At which strain along [001] under uniaxial stress does the uniaxial stress of WSi3O8 (C2) reach 0.699 GPa, within 0.100 GPa? Calculations with PBEsol in VASP 6.6.1 answer this. Calculations can be done at -2, -1, +1 and +2 % and at no other setting.

The search begins at +2 %, with a result of 1.548 GPa. It is known that more stretching needs more tensile stress. With the current value too high, the search continues at +1 %, which yields 0.746 GPa. The result lies close enough to 0.699 GPa, so the search stops after two runs.